The task is to find, among 15 crystals that contain indium, one with a bulk modulus of 139 GPa within 6 GPa. Candidates are calculated one after another using MACE-MPA-0+D3(BJ) in MACE. For each candidate the volume per atom is known from earlier work, and the values are shown below.

```
candidate,structure,volume per atom (Å³)
Ga3In9TeSe9S2,P31m,28.59
ZnIn4CdO8,F-43m,13.59
AlGaIn2O6,P-6m2,11.42
Sc2InCu3O6,C2/m,13.26
Li4GaIn3Se8,R3m,24.92
Sc2AlInN4,Pmmm,10.95
Al2InSbAs2,Imm2,26.13
In2SeS,R3m,28.72
GaIn4As5,Imm2,27.56
Zn2AlGaIn2O8,C2/m,11.54
InAgTeS,P1,28.65
GaInO3,R3c,11.21
AlGa4InSb6,Cm,29.65
AlInSe2,Cm,27.60
ScInN2,Fd-3m,11.86
```

Earlier results for crystals that contain indium show that those with a larger volume per atom mostly have a lower bulk modulus, and we use this to guide the choice.

1. Our first candidate, ScInN2, gives 186 GPa.
2. Too high. A larger volume per atom should help, so ZnIn4CdO8 is next, with a volume per atom of 13.59 Å³. It gives 137 GPa.

This is the crystal we were looking for, so the search stops here.